Which of 12 films that contain tin has an ionisation energy of 8.3 eV within 0.1 eV? Candidates are calculated one after the other with PBEsol in VASP. Values of mean nearest-neighbour distance for each candidate, from earlier calculations, are listed below.

```
candidate,crystal structure,film,mean nearest-neighbour distance (Å)
PbSnS2(010),Amm2,4.1 Å,2.6136
CdSnAs2(11-20),R-3m,4.0 Å,2.5283
CdSnSb2(11-20),P3m1,9.2 Å,2.7688
Sn2Sb2Te5(010),Cm,12.4 Å,2.8996
Si2GeSnC2(11-20),P3m1,3.5 Å,1.9222
CdSnP2(110),I-42d,8.3 Å,2.4944
In2SiSnO7(010),Cm,8.9 Å,1.8397
MgSnSb2(11-20),R3m,9.3 Å,2.7672
SnSiO4(010),Pc,16.0 Å,1.6837
Cs2SnBr6(111),Fm-3m,6.2 Å,2.8574
SnPbSeS(11-20),R3m,8.4 Å,2.6953
ZnSnO3(001),C2/m,5.9 Å,1.9347
```

Earlier results for films that contain tin show that those with a larger mean nearest-neighbour distance mostly have a lower ionisation energy. This guides the choice of candidates.

The search starts with MgSnSb2(11-20), which gives 4.8 eV.

Below target. Next is SnSiO4(010), with a smaller mean nearest-neighbour distance (1.6837 Å). Result: 8.3 eV.

With this result the target of 8.3 eV is met. This is the crystal sought.